### Finding a crystal with a set electron affinity among films that contain aluminium

Target: an electron affinity of 2.67 eV, with a tolerance of 0.09 eV. Candidates: 10 films that contain aluminium. Each is calculated in turn with PBEsol in Quantum ESPRESSO.

Earlier calculations give the following values of mean nearest-neighbour distance for the candidates:

```
candidate          crystal structure                     film  mean nearest-neighbour distance (Å)
Sc3AlN4(11-20)                  R-3m                    6.2 Å                               2.0001
AlGa3O6(100)                       –  12 Å, Al at the surface                               1.8578
AlGa2In2P5(11-20)                R3m                    6.0 Å                               2.3752
Al6SbAs3P2(10-10)               P31m                   18.1 Å                               2.4069
LiAlO2(11-20)                   R-3m                    7.0 Å                               1.8694
AlBN2(100)                    Pmn2_1                    4.2 Å                               1.5818
Al3SbAs2(010)                   Imm2                   12.4 Å                               2.4855
Y2AlGaN4(010)                     Cm                    5.2 Å                               1.9533
AlGaInP3(010)                     Cm                    5.9 Å                               2.3708
AlN(110)                   rock salt                    5.7 Å                               1.9068
```

We choose candidates with one rule in mind: in earlier results for films that contain aluminium, those with a larger mean nearest-neighbour distance mostly had a larger electron affinity.

Candidate one: Al3SbAs2(010). Result: 4.38 eV. That result is too high, so a crystal with a smaller mean nearest-neighbour distance comes next: Y2AlGaN4(010), whose mean nearest-neighbour distance is 1.9533 Å. It gives 2.55 eV. Drawing a straight line through the two latest results gives a mean nearest-neighbour distance of about 1.9882 Å. We take Sc3AlN4(11-20), at 2.0001 Å the closest of those left, and get 2.68 eV. The value is within the tolerance, so the search ends with this crystal after three runs.